Finding the strain along [1-100] under uniaxial stress that gives Co5Pd (R32) a target volume per atom

Goal: the strain along [1-100] under uniaxial stress at which Co5Pd (R32) has a volume per atom of 11.02 Å³, within 0.01 Å³. Calculations with PBEsol in VASP. Settings other than -3, -2, -1 and 0 % cannot be run.

Beginning at 0 %: 11.15 Å³. The result so far is too high, and stretching a crystal usually gives it more volume. −2 % is therefore next and gives 11.06 Å³. By a linear estimate the target lies at about −2.9 %. Next run at −3 %, the nearest setting: 11.02 Å³. This lies within tolerance. No further runs are needed.